Aim: among 11 crystals that contain phosphorus, find one with a mean nearest-neighbour distance of 2.464 Å, within 0.040 Å. Candidates are calculated one by one with MACE-MPA-0 in MACE 0.3.16. Known in advance for all candidates: the mean atomic mass.

```
candidate   structure  mean atomic mass (u)
Ba3GaPO7       P6_3mc                    52
Ga3InAsP3          Cm                    61
KTiPI             R3m                    61
In3As2P        C222_1                    88
Al2Ga3InP6         C2                    47
GaIn2As2P        Imm2                    80
Mo2AsP           Pmm2                    74
Al2Ga4AsP5         P1                    47
CsSbP2O8          P-3                    37
BaLiP           P-62m                    58
Ga2InSb2P       I-4m2                    88
```

Earlier results for crystals that contain phosphorus show that a higher mean atomic mass mostly goes with a larger mean nearest-neighbour distance. This guides the choice of the next candidate. For CsSbP2O8, calculated first, the result is 1.717 Å. A higher mean atomic mass should raise the result. Candidate Mo2AsP (74 u) gives 2.458 Å. That matches the target within tolerance. The search ends with this crystal.